Among 12 crystals that contain tantalum, we look for one with a shear modulus of 76.39 GPa ± 4.00 GPa. Candidates are calculated one by one with PET-OMAD-S in UPET 0.3.1. From earlier calculations, the candidates have the following formation energies:

| candidate | structure | formation energy (eV/atom) |
|---|---|---|
| TaVN | P4/nmm | -1.0170 |
| TaIr | P4/mmm | -0.5977 |
| TaW2CN2 | Amm2 | -0.5225 |
| TiTaVAl5 | P4/mmm | -0.2921 |
| ZrTa3C4 | Pm-3m | -0.7730 |
| Ti2TaMoSi4 | Pmm2 | -0.4642 |
| ScTi6Ta | P-6m2 | 0.0586 |
| Ta2Ru3MoSi3 | Amm2 | -0.6089 |
| TaAu | P4/mmm | -0.0988 |
| HfTa2C3 | P2_1/m | -0.8434 |
| TiTaN2 | P-3m1 | -1.4287 |
| TaNbN2 | P321 | -1.3110 |

Since earlier results for crystals that contain tantalum mostly pair a higher formation energy with a lower shear modulus, the search is guided by the formation energy.

The first candidate is TaIr. Its shear modulus comes out as 107.25 GPa. The result is above the target. A higher formation energy is needed, so TiTaVAl5 (-0.2921 eV/atom) comes next and gives 73.80 GPa. This matches the target of 76.39 GPa, so this crystal is the one sought. The search ends after two runs.